# Search over pressure for a target volume per atom of BaZrAl2O6 (P2_1/m)

We search for the pressure that brings the volume per atom of BaZrAl2O6 (P2_1/m) to 13.36 Å³ ± 0.04 Å³, using PBEsol in VASP. Calculations are available only at 0, 1.5, 3 and 6 GPa.

Starting from 0 GPa gives 13.86 Å³. The search moves to 1.5 GPa, because the value is too high and pressure lowers the volume per atom. The result there is 13.58 Å³.

A straight line through the last two results puts the target near 2.7 GPa. We run the nearest available setting, 3 GPa, and get 13.35 Å³. With the result this close to 13.36 Å³, within the tolerance, no further runs are needed. The search took three runs.